## Finding the share of Se replaced by S that gives PbSe (rock salt) its target longitudinal speed of sound

We look for the share of Se replaced by S that gives PbSe (rock salt) a longitudinal speed of sound of 3.26 km/s, to within 0.02 km/s, using PBE in CP2K 2026.2. The only settings we can calculate are 0, 25, 50, 75 and 100 %.

The run at 100 % gives 3.59 km/s. The first run sits at an end of the available settings and comes out too high. That leaves settings on one side only. Next is 75 %, which gives 3.50 km/s.

The linear estimate from the last two runs points to 8 %. We run at 0 %, the closest setting we have, and get 3.27 km/s. The result falls within the tolerance, and the search ends.